## Identifying a crystal among crystals that contain germanium with a required maximum atomic spin moment

Among 8 crystals that contain germanium, a crystal with a maximum atomic spin moment of 6.86 μB, within 0.10 μB, is sought. The candidates are calculated individually with PBE+U in VASP 6.6.1. For each candidate, the volume per atom has already been calculated. These values are as follows.

| candidate | structure | volume per atom (Å³) |
|---|---|---|
| EuMgGe | Pnma | 25.38 |
| Eu2Zn6Ge3 | P-62m | 20.14 |
| Gd3Hg4Ge | I4/mcm | 25.37 |
| Gd3AlFe2Ge2 | Cmcm | 20.63 |
| Rb2Ni2Ge2O7 | P-31m | 12.96 |
| MnNi3Ge2O8 | Pmc2_1 | 11.43 |
| KGdGeS4 | P2_1 | 26.72 |
| GdNiGe3 | P2/m | 18.55 |

In earlier results for crystals that contain germanium, the volume per atom and the maximum atomic spin moment mostly rise together, so that a larger volume per atom tends to accompany a larger maximum atomic spin moment. This informs the choice of candidate. EuMgGe is calculated first. Its maximum atomic spin moment is 6.75 μB. Since the value falls short of the target, the next candidate has a larger volume per atom. This is KGdGeS4 (26.72 Å³), which yields 6.87 μB. The search concludes with KGdGeS4, which gives 6.87 μB. In all, two runs were made.